Band gap across crystals of space group C2

Which of 14 crystals of space group C2 has a band gap of 3.601 eV, within 0.200 eV? Candidates are calculated one at a time with WC in GPAW. For the structures, a prior r2SCAN relaxation was used. Candidates and their known mean atomic mass:

```
candidate	mean atomic mass (u)
ZrHfTi2Si4Ge4	64.03
Li2TaNbO6	38.37
Ge3SnS8	49.42
GeSn3S8	57.10
Ge3SnO8	38.72
GaWP	94.85
Hf3Si3N8	52.27
Li4HfCO6	26.19
AlGaCdTe2S2	75.49
Li4TiCO6	15.30
TaNb3P4	72.95
In3As2P	87.55
Si2SnO6	30.10
AlInCdTe2S2	81.93
```

For crystals of space group C2, past results show a higher mean atomic mass usually together with a smaller band gap. Candidates are picked accordingly.

1. The search starts with Ge3SnO8, whose band gap comes out at 2.898 eV.
2. Too low. Next is Si2SnO6, which has a lower mean atomic mass (30.10 u), giving 3.407 eV.

The search ends with Si2SnO6, which gives 3.407 eV, close enough to 3.601 eV.